Among 8 crystals of space group R3m that contain chlorine, one with a net spin moment per atom of 1.005 μB is sought. The tolerance is 0.040 μB. Candidates are calculated one after the other with PBE+D3(BJ) in VASP 6.6.1. Earlier calculations supply the mean nearest-neighbour distance. The table gives it for every candidate.

```json
[
  {"candidate": "VSbN2Cl2", "mean nearest-neighbour distance (Å)": 2.244},
  {"candidate": "LiDyPCl", "mean nearest-neighbour distance (Å)": 2.645},
  {"candidate": "NiBrCl", "mean nearest-neighbour distance (Å)": 2.443},
  {"candidate": "MgCrPCl", "mean nearest-neighbour distance (Å)": 2.489},
  {"candidate": "NiICl", "mean nearest-neighbour distance (Å)": 2.535},
  {"candidate": "ScCuPCl", "mean nearest-neighbour distance (Å)": 2.371},
  {"candidate": "MgMnPCl", "mean nearest-neighbour distance (Å)": 2.490},
  {"candidate": "ScCuAsCl", "mean nearest-neighbour distance (Å)": 2.454}
]
```

Earlier results cover crystals of space group R3m that contain chlorine. In them, a larger net spin moment per atom usually accompanies a larger mean nearest-neighbour distance. That trend guides which candidate comes next.

1. The opening candidate is VSbN2Cl2, with a result of 0.052 μB.
2. That is too low. The next candidate has a larger mean nearest-neighbour distance. It is MgCrPCl, with a mean nearest-neighbour distance of 2.489 Å. It gives 1.000 μB.

The match is found. The search ends here, after two runs.